This search asks which of 9 crystals of space group C2 that contain nitrogen reaches a formation energy of −1.47 eV/atom, with a tolerance of 0.09 eV/atom. The calculations use PET-MAD-S 1.6+D3(BJ) in UPET and treat the candidates one by one.

For each candidate we also know the volume per atom from previous calculations. These values are collected in the following table.

| candidate | volume per atom (Å³) |
|---|---|
| Sc2In2N3F3 | 13.5 |
| InB5Sb3N3 | 18.5 |
| Hf3Si3N8 | 11.5 |
| HfSi2Ge3N8 | 11.0 |
| GaB5Sb3N3 | 18.2 |
| AlB5Sb3N3 | 18.3 |
| Hf2SiGe3N8 | 11.3 |
| Sc2GaInB2N6 | 10.9 |
| Al4N3F3 | 9.6 |

A helpful pattern comes from earlier results for crystals of space group C2 that contain nitrogen: when the volume per atom is larger, the formation energy is mostly higher too. We use this to decide where to look. Our first choice is InB5Sb3N3. Its formation energy turns out to be 0.19 eV/atom. Since the result is too high, the next candidate should have a smaller volume per atom. Hf3Si3N8, at 11.5 Å³, gives −1.46 eV/atom. This crystal therefore meets the target of −1.47 eV/atom within the tolerance, and the search stops after two runs.